# TaSbS4 (Cm): finding the pressure that gives a chosen lattice parameter c

Which pressure gives TaSbS4 (Cm) a lattice parameter c of 6.2620 Å, within 0.0040 Å? To find out, we ran LDA calculations in SIESTA at several settings. The available settings for this search are 0, 1.5, 3 and 4.5 GPa, so the answer has to be taken from these alone.

We begin at 0 GPa, which yields 6.3442 Å. With the value too high, the choice of the next setting follows from the fact that pressure usually shortens the lattice parameters. Accordingly, 3 GPa is tried next, and it yields 6.2889 Å. Based on a linear estimate through the last two runs, the target should lie at about 4.5 GPa. At 4.5 GPa, the nearest available setting, the result is 6.2635 Å. The search is therefore complete after three runs.